# Pressure needed for the target static permittivity of TiO2 (I4_1/amd)

The task is to find the pressure giving TiO2 (I4_1/amd) a static permittivity of 44.35, to within 0.30. Runs are done with PBEsol in VASP. The available settings are limited to 0, 2, 4 and 6 GPa.

The first run, at 2 GPa, gives 46.25. The value is too high. With one run the direction is unknown, so we try 6 GPa, which gives 43.08.

By a straight line through the last two points, the target lies near 4.4 GPa. At 4 GPa, the closest available, the result is 44.46. This is within tolerance of the target, so the search ends.